Locating a target volume per atom within a set of crystals of three elements

The aim was to identify, among 12 crystals of three elements, a crystal whose volume per atom is 15.2 Å³ to within 0.8 Å³, with each candidate calculated in turn by LDA in GPAW. For every candidate, the mean atomic mass was available beforehand and is given below.

```json
[
  {"candidate": "InAlSb2 (P3m1)", "mean atomic mass (u)": 96.3},
  {"candidate": "CaCdPb (P-62m)", "mean atomic mass (u)": 119.9},
  {"candidate": "LiNbO2 (P6_3/mmc)", "mean atomic mass (u)": 33.0},
  {"candidate": "AlInTe3 (P6_3/mmc)", "mean atomic mass (u)": 104.9},
  {"candidate": "PtSnO4 (P2/m)", "mean atomic mass (u)": 63.0},
  {"candidate": "CoSbS (P2_13)", "mean atomic mass (u)": 70.9},
  {"candidate": "Ti2FeS4 (C2/m)", "mean atomic mass (u)": 40.0},
  {"candidate": "Al4CuPt (I422)", "mean atomic mass (u)": 61.1},
  {"candidate": "LaB2C2 (P4/mbm)", "mean atomic mass (u)": 36.9},
  {"candidate": "NaLiS (P4/nmm)", "mean atomic mass (u)": 20.7},
  {"candidate": "AlBiS3 (R3c)", "mean atomic mass (u)": 66.4},
  {"candidate": "Al2InAs3 (P3m1)", "mean atomic mass (u)": 65.6}
]
```

In earlier results for crystals of three elements, crystals with a higher mean atomic mass mostly had a larger volume per atom as well, which guides the selection here.

1. For the first candidate, AlBiS3, the calculation gives 20.4 Å³.
2. With the result above the target, we turned to Ti2FeS4, whose mean atomic mass of 40.0 u is lower, and found 14.3 Å³.
3. The value lies below the target, and the next candidate, Al4CuPt, has a higher mean atomic mass of 61.1 u. It yields 14.9 Å³.

The search therefore ends with this crystal, which is the one that was sought.